The question was what biaxial strain in the (001) plane brings the density of MgHgS2 (P-4m2) to 5.08 g/cm³, give or take 0.01 g/cm³. I searched for the answer with PBEsol in Quantum ESPRESSO 7.5. Of all the settings, only -2, -1, 0, +1 and +2 % are open to me for runs.

My first run, at 0 %, gave 5.02 g/cm³.

The value so far was too low. Since stretching a crystal usually lowers its density, I knew which side to go to, and the next run at -2 % gave 5.07 g/cm³. So -2 % is the answer, with 5.07 g/cm³. I needed two runs to get there.